**Finding the strain along [0001] under uniaxial stress that gives BaGa2H2 (P-3m1) a target density**

The target is a density of 5.585 g/cm³ (within 0.010 g/cm³) for BaGa2H2 (P-3m1). Calculations with PBEsol in GPAW 26.7.0 locate the required strain along [0001] under uniaxial stress. We considered exclusively the values -3, -1.5, 0, +1.5 and +3 %.

A first calculation at +3 % returns 5.386 g/cm³. At this stage the result is too low. It is known that stretching a crystal usually lowers its density. The search therefore moves to +1.5 %, which yields 5.442 g/cm³. Following a straight line through the latest pair of runs points to roughly -2.3 %. The calculation at -3 % returns 5.616 g/cm³. Next comes -1.5 %, the setting closest to the linear estimate of about -2.2 %. It gives 5.556 g/cm³. No setting meets the tolerance. The target of 5.585 g/cm³ lies between the results for the neighbouring settings -3 % and -1.5 %, yet neither is close enough. The closest is -1.5 %, with 5.556 g/cm³. A straight line between the two results reaches the target at about -2.2 %.

All runs described above are listed below in the order in which they were performed.

<table>
<tr><th>strain (%)</th><th>density (g/cm³)</th></tr>
<tr><td>3</td><td>5.386</td></tr>
<tr><td>1.5</td><td>5.442</td></tr>
<tr><td>-3</td><td>5.616</td></tr>
<tr><td>-1.5</td><td>5.556</td></tr>
</table>